**CsLaCl4 (R-3m): pressure required for a specified change in volume per atom**

The change in volume per atom of CsLaCl4 (R-3m) depends on the pressure, and PBE runs in GPAW are used to find where it reaches −10.07 %, within 0.50 %. Runs are available only at the following settings: 1.5, 3, 4.5 and 6 GPa.

Starting at 4.5 GPa, the run returns −13.55 %. The result lies below the target. To find the direction, a second run at 1.5 GPa is needed, and it gives −5.87 %. From the last two runs, a linear estimate places the target at about 3.1 GPa. At 3 GPa, the nearest setting available, the result is −10.17 %. This is within the tolerance of the target, and the search ends after three runs.

The following table records every run in the sequence in which it was carried out.

```
pressure (GPa)  change in volume (%)
4.5                           −13.55
1.5                            −5.87
3                             −10.17
```